Searching crystals of space group Pm for a given effective hole mass

I wanted to find, among 8 crystals of space group Pm, one with an effective hole mass of 2.9 mₑ give or take 0.1 mₑ. Each candidate was calculated in turn with vdW-DF-C09 in SIESTA.

The table below lists the minimum direct gap of every candidate, as known from earlier calculations.

| candidate | minimum direct gap (eV) |
|---|---|
| Ta3VS10 | 0.73 |
| ScSb3Te5Se | 0.54 |
| Ge4Se3S | 0.92 |
| ScNbP2I2 | 0.75 |
| Ta3VO10 | 1.56 |
| MoTeSe | 0.83 |
| MgZn2CdO4 | 0.86 |
| TaSbO5 | 1.41 |

I chose the next candidate using a trend from earlier results: for crystals of space group Pm, a larger minimum direct gap mostly means a larger effective hole mass.

First I calculated Ge4Se3S and got 0.4 mₑ. The value is too low, so Ta3VO10 is tried next for its larger minimum direct gap of 1.56 eV. It gives 2.9 mₑ. So this is the crystal I was looking for.